Among 12 point defects in crystals that contain zirconium, one is sought whose change in volume per atom equals −1.906 % to within 0.200 %. Calculations with r2SCAN+D3(BJ) in VASP are made for a single candidate at a time. The distance to the site's neighbours of each candidate is known from earlier calculations and is listed below.

<table>
<tr><th>candidate</th><th>crystal structure</th><th>defect</th><th>mean distance to neighbours (Å)</th></tr>
<tr><td>Zr2Sn2SeS7</td><td>P3m1</td><td>In-doped, cell of 36 atoms</td><td>2.619</td></tr>
<tr><td>ZrSn3S8</td><td>C2/m</td><td>6.25% Sb</td><td>2.751</td></tr>
<tr><td>ZrNCl</td><td>R-3m</td><td>Br-doped, cell of 24 atoms</td><td>3.036</td></tr>
<tr><td>ZrSnSe4</td><td>P-3m1</td><td>In-doped, cell of 24 atoms</td><td>2.740</td></tr>
<tr><td>ZrHfTeSe3</td><td>Pm</td><td>In-doped, cell of 24 atoms</td><td>2.796</td></tr>
<tr><td>ZrSnSeS3</td><td>P3m1</td><td>Sb-doped, cell of 24 atoms</td><td>2.899</td></tr>
<tr><td>ZrTiSe4</td><td>P2/m</td><td>Bi-doped, cell of 24 atoms</td><td>2.945</td></tr>
<tr><td>Zr2Pt3Se7S3</td><td>P3m1</td><td>4.76% As</td><td>2.476</td></tr>
<tr><td>ZrSe3</td><td>P2_1/m</td><td>12.5% La</td><td>3.019</td></tr>
<tr><td>ZrHfSn2Se4S4</td><td>C2/m</td><td>8.33% N</td><td>2.092</td></tr>
<tr><td>ZrHfTe2Se2</td><td>P-3m1</td><td>In-doped, cell of 24 atoms</td><td>2.941</td></tr>
<tr><td>ZrPtTeSe3</td><td>P3m1</td><td>Bi-doped, cell of 24 atoms</td><td>2.737</td></tr>
</table>

Earlier results for point defects in crystals that contain zirconium show that those with a larger distance to the site's neighbours mostly have a larger change in volume per atom, and this guides the choice of candidates. The search starts with In-doped ZrHfTe2Se2, which gives 1.613 %. This is too high, so a crystal with a smaller distance to the site's neighbours comes next: Zr2Pt3Se7S3 with 4.76% As, whose distance to the site's neighbours is 2.476 Å. It gives −1.230 %. The result lies above the target. The next choice, ZrHfSn2Se4S4 with 8.33% N, has a smaller distance to the site's neighbours of 2.092 Å and gives −1.769 %. ZrHfSn2Se4S4 with 8.33% N gives −1.769 %, close enough to −1.906 %. The search took three runs.